Crystals that contain ytterbium screened for a target volume per atom

Calculations with PBEsol in VASP are used to identify which of 15 crystals that contain ytterbium has a volume per atom of 14.0 Å³, to within 0.7 Å³. They are done one candidate at a time.

Each candidate's mean atomic mass is available beforehand and is shown in the table.

```json
[
  {"candidate": "YbMg2Sb2", "structure": "P-3m1", "mean atomic mass (u)": 93},
  {"candidate": "YbSi", "structure": "Cmcm", "mean atomic mass (u)": 101},
  {"candidate": "YbInAu2", "structure": "Heusler", "mean atomic mass (u)": 170},
  {"candidate": "YbZrWO6", "structure": "P4mm", "mean atomic mass (u)": 60},
  {"candidate": "CaYbMg4", "structure": "P-6m2", "mean atomic mass (u)": 52},
  {"candidate": "Ba2YbRuO6", "structure": "Fm-3m", "mean atomic mass (u)": 64},
  {"candidate": "SrYbMg4Sb4", "structure": "P2/m", "mean atomic mass (u)": 84},
  {"candidate": "YbYH2O4", "structure": "Pm", "mean atomic mass (u)": 41},
  {"candidate": "Yb2TiSnO6", "structure": "P4/mmm", "mean atomic mass (u)": 61},
  {"candidate": "YbPbSe2", "structure": "R-3m", "mean atomic mass (u)": 135},
  {"candidate": "YbEuMg4Bi4", "structure": "C2/m", "mean atomic mass (u)": 126},
  {"candidate": "YbIn2Sb2", "structure": "P-3m1", "mean atomic mass (u)": 129},
  {"candidate": "YbPdPt4", "structure": "Cmmm", "mean atomic mass (u)": 177},
  {"candidate": "YbYAl2O6", "structure": "P-3m1", "mean atomic mass (u)": 41},
  {"candidate": "NaYbS2", "structure": "R-3m", "mean atomic mass (u)": 65}
]
```

Since earlier results for crystals that contain ytterbium show that a higher mean atomic mass mostly comes with a larger volume per atom, the candidates are chosen with this in mind.

1. The calculation for YbYH2O4, the first candidate, yields 10.4 Å³.
2. Since the value lies below the target, Ba2YbRuO6 follows, with its higher mean atomic mass of 64 u. It yields 14.0 Å³.

Since this is within the tolerance, this crystal is the one that was looked for.